The question is which of 14 crystals that contain silicon has an effective electron mass of 0.947 mₑ, within 0.040 mₑ. The effective electron mass is calculated for one candidate at a time with LDA in SIESTA. The crystal structures had been relaxed beforehand with r2SCAN. The following table shows the band gap for each candidate. The values come from earlier calculations.

<table>
<tr><th>candidate</th><th>structure</th><th>band gap (eV)</th></tr>
<tr><td>TiSiO4</td><td>P-3m1</td><td>3.18</td></tr>
<tr><td>SiGe2SnO8</td><td>Cmmm</td><td>1.63</td></tr>
<tr><td>Si2GeSnO8</td><td>P3</td><td>2.88</td></tr>
<tr><td>ZrHf2SiO8</td><td>P-42m</td><td>3.72</td></tr>
<tr><td>TiSiC2</td><td>P6_3mc</td><td>0.96</td></tr>
<tr><td>Si3Ge11</td><td>Cm</td><td>0.36</td></tr>
<tr><td>SiO2</td><td>rutile</td><td>5.50</td></tr>
<tr><td>SnSiO4</td><td>C222_1</td><td>2.95</td></tr>
<tr><td>MgSiGeSnN4</td><td>Cm</td><td>0.89</td></tr>
<tr><td>Si5GeN8</td><td>Pm</td><td>3.91</td></tr>
<tr><td>ZrSiC2</td><td>P3m1</td><td>0.82</td></tr>
<tr><td>ZrSiC2</td><td>P6_3mc</td><td>0.67</td></tr>
<tr><td>Si2PN3</td><td>P2_1</td><td>1.97</td></tr>
<tr><td>SnSiO4</td><td>P321</td><td>2.26</td></tr>
</table>

Earlier results for crystals that contain silicon show a trend. Those with a larger band gap mostly have a larger effective electron mass. This guides the choice of candidate.

1. The calculation for SnSiO4 (C222_1) comes first. Its effective electron mass is 0.544 mₑ.
2. This is below the target. The next candidate should have a larger band gap. The choice is ZrHf2SiO8 (3.72 eV), which gives 2.086 mₑ.
3. The last two results, joined by a straight line, suggest a band gap of about 3.15 eV. Among those left, TiSiO4 (3.18 eV) is closest, and it gives 1.166 mₑ.

The search ends without a match. The results so far and the rule that guided the search place the wanted band gap between 2.95 eV and 3.18 eV. No untried candidate has a band gap in that range. The closest result was that of TiSiO4, at 1.166 mₑ.